Adjusting biaxial strain in the (001) plane in MoSiC2 (P-4m2) until the volume per atom matches the target

I want to find the biaxial strain in the (001) plane at which the volume per atom of MoSiC2 (P-4m2) reaches 11.82 Å³, within 0.02 Å³, using AM05 calculations in VASP. My runs have to be done at one of 0, +1, +2 and +3 %.

Run 1 at 0 %: 11.57 Å³.

So far the result is too low. I know that stretching a crystal usually gives it more volume, so the next setting to try was +2 %. It gave 11.81 Å³. This is within tolerance, so the search ends after two runs.